A search of gold-doped crystals for a prescribed substitution energy

One of 13 gold-doped crystals is to be identified whose substitution energy comes to -1.257 eV, within 0.100 eV. The candidates are calculated in turn with r2SCAN in VASP 6.6.1.

Values of the distance to the site's neighbours are available for every candidate from prior calculations. They are given in the table.

\begin{tabular}{lrrr}
\hline
candidate & crystal structure & defect & mean distance to neighbours (Å) \\
\hline
Ga5Pd & I4/mcm & Au-doped, cell of 24 atoms & 2.7259 \\
Li2AgSn & F-43m & Au-doped, cell of 32 atoms & 2.8124 \\
MgZnGeO4 & Imma & Au-doped, cell of 28 atoms & 2.2669 \\
Pt & hcp & Au-doped, cell of 36 atoms & 2.8168 \\
HgCdTe2 & P3m1 & Au-doped, cell of 36 atoms & 2.7300 \\
WSi2 & I4/mmm & Au-doped, cell of 27 atoms & 2.6689 \\
BaPd2 & cubic Laves & Au-doped, cell of 24 atoms & 2.8415 \\
CdGeP2 & I-42d & Au-doped, cell of 32 atoms & 2.4480 \\
Li2InNi & F-43m & Au-doped, cell of 32 atoms & 2.6477 \\
AlPtMo6 & Pm-3 & Au-doped, cell of 32 atoms & 2.8089 \\
FeNiSb & R3m & Au-doped, cell of 24 atoms & 2.6883 \\
ScAg & CsCl type & Au-doped, cell of 32 atoms & 2.9273 \\
V3Pd & Pm-3n & Au-doped, cell of 32 atoms & 2.7014 \\
\hline
\end{tabular}

Within gold-doped crystals, those with a larger distance to the site's neighbours have in earlier results mostly shown a lower substitution energy. The next candidate is chosen with this in mind. For Au-doped WSi2, the first candidate, the calculation gives 2.939 eV. The result exceeds the target. The next candidate is therefore Au-doped ScAg, whose distance to the site's neighbours is larger at 2.9273 Å. Its result is -1.279 eV. The crystal sought has thereby been found, after two runs in total.